Pressure needed for the target lattice parameter a of Sr2HfPbO6 (Fm-3m)

At which pressure does the lattice parameter a of Sr2HfPbO6 (Fm-3m) come to 8.324 Å, within 0.004 Å? We answer this with MACE-MPA-0 calculations in MACE. The available settings are limited to 0, 1.5, 3 and 4.5 GPa.

At 0 GPa, the first run gives 8.409 Å.
It is known that pressure usually shortens the lattice parameters. With the value too high, the next setting is 3 GPa, and it gives 8.352 Å.
The last two runs, joined by a straight line, point to about 4.5 GPa. The nearest setting available is 4.5 GPa, which gives 8.326 Å.
This is within tolerance of the target, so the search ends.